## Screening point defects in crystals that contain hafnium by change in volume per atom

In this exercise, the change in volume per atom of 12 point defects in crystals that contain hafnium is calculated one candidate at a time, using PBE+D3(BJ) in VASP, until one comes within 0.090 % of -0.547 %. Earlier calculations have already provided the distance to the site's neighbours for all the candidates, which are listed here.

```json
[
  {"candidate": "ZrHfSeS3", "crystal structure": "P3m1", "defect": "Cl-doped, cell of 24 atoms", "mean distance to neighbours (Å)": 2.6594},
  {"candidate": "ZrHf2Se2S4", "crystal structure": "C2/m", "defect": "16.7% As", "mean distance to neighbours (Å)": 2.6747},
  {"candidate": "ZrHf2Te2Se4", "crystal structure": "C2/m", "defect": "8.33% Sb", "mean distance to neighbours (Å)": 2.8829},
  {"candidate": "HfSe2", "crystal structure": "CdI2 type", "defect": "25% P, −3% biaxial strain in the (0001) plane", "mean distance to neighbours (Å)": 2.5805},
  {"candidate": "HfSn4Se3S7", "crystal structure": "Cm", "defect": "As-doped, cell of 30 atoms", "mean distance to neighbours (Å)": 2.7329},
  {"candidate": "HfTeSe", "crystal structure": "P3m1", "defect": "8.33% Bi", "mean distance to neighbours (Å)": 3.0501},
  {"candidate": "ZrHfTiSe6", "crystal structure": "P3m1", "defect": "16.7% Br", "mean distance to neighbours (Å)": 2.7490},
  {"candidate": "ZrHfTeS3", "crystal structure": "P3m1", "defect": "Nb-doped, cell of 24 atoms", "mean distance to neighbours (Å)": 2.5088},
  {"candidate": "ZrHf3Se8", "crystal structure": "P-3m1", "defect": "4.17% I", "mean distance to neighbours (Å)": 2.9762},
  {"candidate": "Hf2Te2SeS", "crystal structure": "P3m1", "defect": "As-doped, cell of 24 atoms", "mean distance to neighbours (Å)": 2.6154},
  {"candidate": "ZrHfSe2S2", "crystal structure": "P3m1", "defect": "N-doped, +1% biaxial strain in the (0001) plane, cell of 24 atoms", "mean distance to neighbours (Å)": 2.0689},
  {"candidate": "HfTiTe2Se2", "crystal structure": "P3m1", "defect": "12.5% As", "mean distance to neighbours (Å)": 2.6175}
]
```

Previous work on point defects in crystals that contain hafnium shows that a larger distance to the site's neighbours mostly comes with a larger change in volume per atom, which gives us a sensible order in which to try the candidates.

The first candidate is HfTiTe2Se2 with 12.5% As, whose change in volume per atom comes out at -1.053 %. This is too low, so the next candidate should have a larger distance to the site's neighbours: ZrHfTiSe6 with 16.7% Br, with 2.7490 Å. It gives 0.054 %. The last two results, joined by a straight line, point to a distance to the site's neighbours near 2.6776 Å. We therefore try ZrHf2Se2S4 with 16.7% As (2.6747 Å), the nearest remaining candidate, and obtain -1.612 %. From a straight line through the two most recent results, we need a distance to the site's neighbours of about 2.7222 Å. As-doped HfSn4Se3S7, with 2.7329 Å, is the closest of the remaining candidates and gives -0.547 %. As this falls within the tolerance, the search ends with this crystal, after four runs in total.